Target: a formation energy of -2.53 eV/atom, within 0.10 eV/atom. The candidates are 12 crystals that contain aluminium. Their formation energy is calculated one by one with MACE-MPA-0+D3(BJ) in MACE.

For each candidate, the volume per atom is known from previous calculations. The table collects these values.

```
candidate,structure,volume per atom (Å³)
AlAgO2,P3m1,10.98
YSc2Al2InN6,C2,11.05
AlGaCu2Te2Se2,C2,24.23
GaAlN2,Cm,10.94
AlCd2AgTe4,I-42m,32.60
ScAlO3,R32,10.12
Al2AsP,P3m1,21.40
CaHfAl2O6,R32,9.85
ZnAlInO4,Imma,11.30
GaAlN2,Pmn2_1,10.94
TaAl3O7,Cmmm,10.53
Y2Al3GaN6,Cm,12.81
```

Earlier results for crystals that contain aluminium show a trend. Those with a larger volume per atom mostly have a higher formation energy. This guides the choice. The rule applies only to crystals that contain aluminium.

AlAgO2 is calculated first. Its formation energy is -2.07 eV/atom. This lies above the target. The search moves to a smaller volume per atom. The candidate is CaHfAl2O6 (9.85 Å³), and it gives -3.32 eV/atom. That is too low. The next candidate has a larger volume per atom. It is GaAlN2 (Cm), with a volume per atom of 10.94 Å³. It gives -1.09 eV/atom. Too high. The next pick is ScAlO3, whose volume per atom is smaller, at 10.12 Å³. The result is -3.43 eV/atom. This lies below the target. The search moves to a larger volume per atom. The candidate is TaAl3O7 (10.53 Å³), and it gives -2.58 eV/atom. That is the crystal looked for. No further candidates are needed.